The task was to determine the pressure that brings the mean nearest-neighbour distance of Lu2BiN (P4/nmm) to 2.425 Å within 0.002 Å. I used PET-OMat-S in UPET 0.3.1 for this. Runs are possible only at the following settings: 0, 2, 4 and 8 GPa.

I began at 0 GPa, which gave 2.448 Å. With the result too high, I relied on the fact that pressure usually brings the atoms closer together. That points towards 2 GPa, which gave 2.436 Å. Drawing a straight line through the last two results, one arrives at about 3.8 GPa. The closest setting available is 4 GPa, and it gave 2.425 Å. As this is within the tolerance, no further runs were needed. The search took three runs in total.